This record addresses the following question: which of 8 crystals of space group Immm has a density of 7.69 g/cm³, within 0.30 g/cm³? The density is calculated for one candidate at a time with HSE06 in the unnamed plane-wave code.

The following table gives the known mean atomic mass for all candidates.

| candidate | mean atomic mass (u) |
|---|---|
| PtRh2 | 133.63 |
| Lu2AlSi2 | 86.62 |
| TaCu2 | 102.68 |
| VCu2 | 59.34 |
| HfTi2C3 | 51.71 |
| V3GeS8 | 40.16 |
| TaAl2N3O | 41.85 |
| TiSn3O8 | 44.33 |

Among crystals of space group Immm, a higher mean atomic mass has mostly gone with a higher density in earlier results, and the search uses this as a guide.

1. The first calculation, for VCu2, yields 8.13 g/cm³.
2. As the result exceeds the target, the next candidate should have a lower mean atomic mass. HfTi2C3, with 51.71 u, yields 7.91 g/cm³.

This value lies within the tolerance, which identifies the crystal sought. The search stops after two runs.